Using SevenNet-0+D3(BJ) in SevenNet 0.13.0, the longitudinal speed of sound of 10 crystals that contain antimony is calculated one candidate at a time until one lies within 0.070 km/s of 2.694 km/s. Earlier calculations give the mean nearest-neighbour distance for every candidate, as shown in the following table.

```
candidate     structure  mean nearest-neighbour distance (Å)
Sb2As2Te5Se         R3m                                 2.91
Ga4BiSb3          P-4m2                                 2.66
In2BiSb           P-4m2                                 2.86
Al2Ga2SbAs3         R3m                                 2.47
BSbO4               I-4                                 1.55
AlGa2InSbAs3       P3m1                                 2.51
Ba2AgSbO6          I4/m                                 2.17
Al4GaSb2P3          R3m                                 2.42
Al2SbAs           P-4m2                                 2.52
KNa4AuSb2          R-3m                                 3.00
```

Since earlier results for crystals that contain antimony mostly pair a larger mean nearest-neighbour distance with a lower longitudinal speed of sound, the candidates are chosen accordingly. For the first candidate, Ga4BiSb3, the longitudinal speed of sound comes out as 3.339 km/s. Above the target, the search moves to a larger mean nearest-neighbour distance and takes KNa4AuSb2 (3.00 Å). This gives 2.658 km/s. This crystal satisfies the tolerance and is the one looked for, and the search concludes after two runs.